Sought here is a crystal among 13 crystals that contain silicon with a minimum direct gap of 1.570 eV, within 0.200 eV. Values come from PBE0 in PySCF, one candidate at a time. Before the calculations, each structure was relaxed with PBEsol. Already known for every candidate is its mean atomic mass, given here.

```
candidate  structure  mean atomic mass (u)
SiC         wurtzite                  20.0
ZrSiO4          Cmmm                  30.6
Si3Ge          P-3m1                  39.2
Si2Ge          P-3m1                  42.9
Si3Ge          P-4m2                  39.2
Si2Ge           P3m1                  42.9
Si5Sn3          Amm2                  62.1
SiC3            P3m1                  16.0
SnSiO4         F-43m                  35.1
SiC           P6_3mc                  20.0
Si6GeSn        P-42m                  45.0
SiGe          P6_3mc                  50.4
TiSiO4          Cmmm                  23.3
```

Among crystals that contain silicon, earlier results show that a higher mean atomic mass mostly goes with a smaller minimum direct gap, and the choice follows this.

The first candidate is Si3Ge (P-3m1), and its minimum direct gap comes out as 2.009 eV. That is too high, so a crystal with a higher mean atomic mass is next: Si2Ge (P-3m1), whose mean atomic mass is 42.9 u. It gives 2.642 eV. Against expectation, Si2Ge (P-3m1) lands further from the target. Clearly mean atomic mass alone does not decide, and the search continues. Since the result exceeds the target, SiGe follows, with a higher mean atomic mass of 50.4 u, and yields 1.672 eV. The search ends here, after three runs: this crystal meets the target, 1.570 eV.